At what pressure does the band gap of MgSnO2 (P4mm) reach 2.032 eV, within 0.050 eV? Calculations with PBE0@PBE in GPAW are used to answer this. The geometries were taken from an earlier relaxation with r2SCAN+D3(BJ). Calculations are available only at 0, 2, 4, 6 and 8 GPa.

The search begins at 0 GPa, with a result of 2.999 eV.

Settings on only one side remain after the first run, at an extreme setting, returned a value that is too high. Running 4 GPa next gives 2.456 eV.

A straight line through the two latest runs meets the target at roughly 7.1 GPa. The next run is therefore at 8 GPa, the nearest available setting, giving 2.019 eV.

This run is within the tolerance, and the search concludes after three runs.

Below, the runs described in this section are listed in the order of execution.

| pressure (GPa) | band gap (eV) |
|---|---|
| 0 | 2.999 |
| 4 | 2.456 |
| 8 | 2.019 |